**Memo: strain along [100] under uniaxial stress needed to reach a target volume per atom for AlInSe2 (Cm)**

This memo reports a search for the strain along [100] under uniaxial stress at which AlInSe2 (Cm) has a volume per atom of 24.04 Å³, to within 0.04 Å³. All runs use PBE+D3(BJ) in the unnamed plane-wave code. Only the following settings can be checked: -2, -1, 0, +1 and +2 %.

First, at 0 %: 23.86 Å³. Since the value is too low and the direction is not yet known, a second run was made at -1 %. It gives 24.05 Å³. Since this is within tolerance, the search ends after two runs.